For VB2 (P6/mmm), the pressure is varied until the calculated lattice parameter c equals 3.0291 Å within 0.0030 Å. All runs use PBE in SIESTA. Calculations are available only at the following settings: 0, 5, 10 and 15 GPa.

The first run, at 10 GPa, gives 2.9822 Å.

With the result too low, the next setting is chosen on the side indicated by physics: pressure usually shortens the lattice parameters. The run at 0 GPa returns 3.0285 Å. This satisfies the tolerance, and the search is concluded.